Among 12 crystals of space group R-3m that contain nitrogen, one with a density of states near the Fermi level of 0.52 states/eV per atom, within 0.01 states/eV per atom, was sought. Candidates were calculated one after another with PBEsol, using Quantum ESPRESSO.

Values of mean nearest-neighbour distance from earlier calculations were available for all candidates and are given below.

| candidate | mean nearest-neighbour distance (Å) |
|---|---|
| Nb3V2N5 | 2.112 |
| Pb2HN | 2.541 |
| ZrNb4N5 | 2.196 |
| Zr2Nb2CN3 | 2.227 |
| Hf4TiN5 | 2.215 |
| Zr2HfV2N5 | 2.156 |
| NbCrN2 | 2.086 |
| Sr2N | 2.576 |
| Hf2Ta3N5 | 2.202 |
| Sc2Nb2CN3 | 2.201 |
| Zr2Mo2C3N | 2.212 |
| TiVN2 | 2.063 |

The search was guided by a trend seen earlier for crystals of space group R-3m that contain nitrogen: where the mean nearest-neighbour distance was larger, the density of states near the Fermi level was mostly lower.

First, ZrNb4N5 was taken, giving a density of states near the Fermi level of 0.43 states/eV per atom.

The result was too low, so a crystal with a smaller mean nearest-neighbour distance was taken next: TiVN2, whose mean nearest-neighbour distance is 2.063 Å. It gave 0.52 states/eV per atom.

With this result the crystal sought was found, and no further candidates were calculated.